This page tracks a search through 8 films that contain magnesium for an electron affinity of 4.06 eV within 0.03 eV, with each candidate calculated separately in VASP at the PBE+D3(BJ) level. The crystal structures used here had been relaxed beforehand with PBE.

For each candidate, the band gap is known from earlier work, and the table below summarises it.

```
candidate       crystal structure                    film  band gap (eV)
MgZn2O3(11-20)               P3m1                   9.8 Å          1.579
BaMgAg2O4(001)                  –  9 Å, Mg at the surface          0.553
MgCdS2(11-20)                P3m1                   6.2 Å          2.556
MgZnO2(10-10)                R-3m                   3.5 Å          1.377
MgCdSe2(11-20)               P3m1                   8.6 Å          2.060
MgSiO3(001)                  C2/m                  11.1 Å          2.553
SrMgF4(010)                Cmc2_1                  22.1 Å          6.313
MgO(110)                rock salt                   4.5 Å          1.217
```

The choice is guided by a pattern seen in earlier results for films that contain magnesium: a larger band gap mostly comes with a smaller electron affinity. Starting with MgCdSe2(11-20), the electron affinity is 4.01 eV. Below target. A candidate with a smaller band gap is taken: MgZn2O3(11-20), band gap = 1.579 eV, giving 4.05 eV. This crystal meets the tolerance, and the search closes after two runs.